Goal: among 8 sheets that contain boron, find one whose ionisation energy is 6.2 eV within 0.1 eV. Method: LDA calculations in Quantum ESPRESSO, one candidate after another. The following table gives the mean nearest-neighbour distance of the candidates, taken from earlier calculations.

| candidate | form | mean nearest-neighbour distance (Å) |
|---|---|---|
| BP | 3 layers | 1.84 |
| BAs | single layer | 1.93 |
| AlBN2 | single layer | 1.53 |
| BSb | single layer | 2.12 |
| B2AsN | single layer | 1.58 |
| B2SbN | single layer | 1.64 |
| InB2N3 | single layer | 1.55 |
| BN | turned 180°, B over B | 1.44 |

For sheets that contain boron, earlier results give a useful rule: when the mean nearest-neighbour distance is larger, the ionisation energy is mostly lower. The choice below follows this rule.

First, BAs is calculated. The result is an ionisation energy of 5.1 eV. This is too low, so the next candidate should have a smaller mean nearest-neighbour distance. We take BN, whose mean nearest-neighbour distance is 1.44 Å. It gives 6.1 eV. The result lies within the tolerance around the target, which makes this crystal the answer to the search.